Setting the surface energy of AlSb (zinc blende) by adjusting the thickness of a film with (110) faces

Which thickness of a film with (110) faces brings the surface energy of AlSb (zinc blende) to 0.451 J/m², within 0.005 J/m²? PBE calculations in VASP give the answer. Runs are possible only at 4.4, 8.8, 13.2 and 17.6 Å.

A first run at 17.6 Å yields 0.547 J/m². Because the first run already sits at the end of the available range and its result is too high, the search continues on the one remaining side with 13.2 Å, which yields 0.546 J/m². The step helped but was too small, so 4.4 Å is tried next and gives 0.452 J/m². The result is within tolerance, which ends the search after three runs.